The question was at which biaxial strain in the (001) plane the mean nearest-neighbour distance of K2TaNbO6 (Fm-3m) would be 2.150 Å, with a tolerance of 0.002 Å. It was answered by runs with PBE in GPAW 26.7.0. Calculations could be carried out only at -2.4, -1.6, -0.8 and 0 %.

Starting at 0 %, the calculation returned 2.177 Å. -0.8 % was tried next and gave 2.163 Å. It had been chosen because the value was too high and because stretching a crystal usually moves its atoms apart.

A linear estimate from the last two runs gave about -1.54 %, and the calculation was therefore made at -1.6 %, the nearest setting, yielding 2.150 Å. This lay within the tolerance, and no further settings were tried.